The question here is at which pressure the mean nearest-neighbour distance of FeCl3 (ReO3 type) reaches 2.316 Å, within 0.005 Å. We answer it with PBEsol calculations in GPAW. Keep in mind that runs are possible only at 0, 2, 4, 6 and 8 GPa, and at no other setting.

The first run is at 0 GPa, and it gives 2.342 Å. Here the physics tells us where to go: pressure usually brings the atoms closer together. Our value is too high, so we step to 4 GPa and get 2.290 Å.

A straight line through the last two runs reaches the target at about 2.0 GPa. The nearest setting we can use is 2 GPa, and it gives 2.314 Å. That meets the target: at 2 GPa the value is 2.314 Å, close enough to 2.316 Å. It took three runs in total.